The task is to find, among 8 films with (0001) faces, one whose maximum atomic spin moment is 2.6 μB within 0.1 μB. Candidates are calculated one by one with LDA, using GPAW 26.7.0. As a starting point, the density of states near the Fermi level of each candidate is taken from earlier calculations and shown in the table.

```
candidate    crystal structure                     film  DOS within 0.2 eV of the Fermi level (states/eV per atom)
Mn3Ga(0001)           P6_3/mmc                    6.1 Å                                                       1.35
Ni(0001)                     –   8 Å, Ni at the surface                                                       1.94
NiCu(0001)                   –   8 Å, Cu at the surface                                                       1.19
NiPd(0001)                   –   8 Å, Pd at the surface                                                       1.36
FeNi(0001)                   –   8 Å, Fe at the surface                                                       1.15
Li2Mn(0001)                  –  15 Å, Mn at the surface                                                       0.78
MnW3(0001)                R-3m                    4.5 Å                                                       0.89
Fe3Ge(0001)           P6_3/mmc                    8.1 Å                                                       1.21
```

Among films with (0001) faces, a higher density of states near the Fermi level has mostly gone together with a smaller maximum atomic spin moment in earlier results, and the search makes use of this.

The search starts with Fe3Ge(0001). Its maximum atomic spin moment is 1.8 μB. This is too low, so a crystal with a lower density of states near the Fermi level comes next: MnW3(0001), with 0.89 states/eV per atom. It gives 2.5 μB. That matches the target of 2.6 μB within the tolerance, so this is the crystal that was looked for.